# Searching crystals that contain aluminium for a wanted band gap

The question is which of 15 crystals that contain aluminium reaches a band gap of 1.6 eV within 0.1 eV. Each candidate gets its own WC calculation in ABINIT. I used structures relaxed with PBEsol as input for these calculations.

Below are the candidates with their known mean atomic mass.

| candidate | structure | mean atomic mass (u) |
|---|---|---|
| Al2Pt | antifluorite | 83.01 |
| AlHO2 | Pmn2_1 | 15.00 |
| AlGaIn2S5O | Cm | 50.26 |
| AlGaAsP | Pmm2 | 50.65 |
| Al3Ga3As2PN3 | P31m | 42.75 |
| InAlSb2 | P-4m2 | 96.33 |
| AlGa3Sb2As2 | Cm | 78.69 |
| Sc2AlInO6 | Cm | 32.77 |
| Al3P2N | P3m1 | 26.15 |
| ScAl2BiO6 | R3 | 40.39 |
| Al4AsP3 | P3m1 | 34.47 |
| AlBP2 | P-4m2 | 24.93 |
| Al2AsP | F-43m | 39.96 |
| MgAl2C2 | P-3m1 | 20.46 |
| Al4C3 | R-3m | 20.57 |

In earlier results for crystals that contain aluminium, the mean atomic mass and the band gap mostly move in opposite directions, with a higher mean atomic mass usually meaning a smaller band gap. This guides my choice. The first run, on Al4C3, gives 1.3 eV. To bring the value up I go to a lower mean atomic mass: AlHO2 at 15.00 u gives 6.1 eV. Drawing a straight line through the two most recent results, the target corresponds to a mean atomic mass of roughly 20.22 u. Of the candidates left, MgAl2C2 (20.46 u) is nearest, and its result is 1.7 eV. I stopped here, since this crystal fits the target of 1.6 eV.